# Biaxial strain in the (001) plane required for a target volume per atom in WMoSi3Ge (P4mm)

Calculations with PET-MAD-S 1.6 in UPET 0.3.1 are used to find the biaxial strain in the (001) plane at which WMoSi3Ge (P4mm) has a volume per atom of 13.88 Å³, within 0.06 Å³. The available settings are limited to 0, +1.2, +2.4 and +3.6 %.

At 0 %, a value of 13.73 Å³ is obtained in the first run.

The value obtained so far is too low. Since stretching a crystal usually gives it more volume, +2.4 % was run next, and 14.30 Å³ was obtained.

The target lies between the results at 0 % and +2.4 %, so +1.2 % is run next. It gives 14.01 Å³.

No setting gives a result within the tolerance. The target of 13.88 Å³ lies between the results for the neighbouring settings 0 % and +1.2 %, but neither is close enough. The closest is +1.2 %, with 14.01 Å³. A straight line between the two results reaches 13.88 Å³ at about +0.6 %.

All runs described above are listed below in the order in which they were made.

| strain (%) | volume per atom (Å³) |
|---|---|
| 0 | 13.73 |
| 2.4 | 14.30 |
| 1.2 | 14.01 |